Screening crystals that contain copper for a target mean nearest-neighbour distance

Among 11 crystals that contain copper, one with a mean nearest-neighbour distance of 2.563 Å, within 0.030 Å, is sought. The mean nearest-neighbour distance is obtained with SevenNet-l3i5 in SevenNet, one candidate per run. The candidates and their known mean atomic mass are as follows.

```
candidate            mean atomic mass (u)
NiCuAgSn (Pmn2_1)                      87
NiCuAg2Sn2 (Immm)                      96
NiCu2Sn (Heusler)                      76
Co4Cu3Ag (I4/mmm)                      67
Al2InCuO4 (P-6m2)                      37
Mn2Cu2SbAs (P4mm)                      72
Cu2Pt2TeS3 (I4/mmm)                    93
Hf2InCuO6 (P4/mmm)                     63
CdCu2GeTe4 (I-4)                      103
GaNiCuAu (F-43m)                       97
GaInCuO4 (R3m)                         45
```

Earlier results for crystals that contain copper show that those with a higher mean atomic mass mostly have a larger mean nearest-neighbour distance. This guides the choice of the next candidate.

1. The first calculation, for Al2InCuO4, yields a mean nearest-neighbour distance of 1.966 Å.
2. The result is too low, so the next candidate has a higher mean atomic mass: NiCuAgSn, at 87 u. It gives 2.625 Å.
3. Joining the two most recent results by a straight line indicates a mean atomic mass of about 82 u. Among those left, NiCu2Sn (76 u) lies nearest and gives 2.624 Å.
4. Since the value is above the target, a crystal with a lower mean atomic mass is chosen next. This is Mn2Cu2SbAs (72 u), which gives 2.552 Å.

The value falls inside the tolerance. This is the crystal the search was for.